Which of 15 crystals of three elements reaches an effective hole mass of 0.49 mₑ, within 0.10 mₑ? We answer this with revPBE in GPAW 26.7.0, calculating one candidate at a time. All structures use geometries that PBEsol relaxed beforehand.

The table below shows the minimum direct gap of each candidate, as found in earlier calculations.

```
candidate,minimum direct gap (eV)
ZrSO (P2_13),3.14
MgZn2Se3 (P3m1),1.68
Zn2HgTe3 (I-4m2),0.60
Ga5As3P2 (Cm),1.13
ScInN2 (P-4m2),2.10
Zn2CdS3 (I-4m2),1.80
SrClF (P4/nmm),6.07
CsRb3Se6 (Cm),0.96
TaNbN2 (Imm2),0.67
Ga7As3P4 (Cm),1.37
SiSnC2 (P3m1),2.43
Sc3BiO6 (R3),3.10
AlInO3 (R3c),2.55
SiPbC2 (P3m1),0.85
MgZn2S3 (I-4m2),2.65
```

In earlier results, crystals of three elements whose minimum direct gap is larger mostly show an effective hole mass that is larger. The choice of candidates relies on this.

For SrClF, the first candidate, the calculation yields 1.55 mₑ. Since the value is too high, we move to a smaller minimum direct gap and calculate ZrSO (3.14 eV), which yields 0.65 mₑ. From a straight line through the last two points, the target lies at a minimum direct gap near 2.62 eV. The nearest remaining crystal, MgZn2S3 at 2.65 eV, returns 0.49 mₑ. That matches the target of 0.49 mₑ within the tolerance, and the search ends after three runs.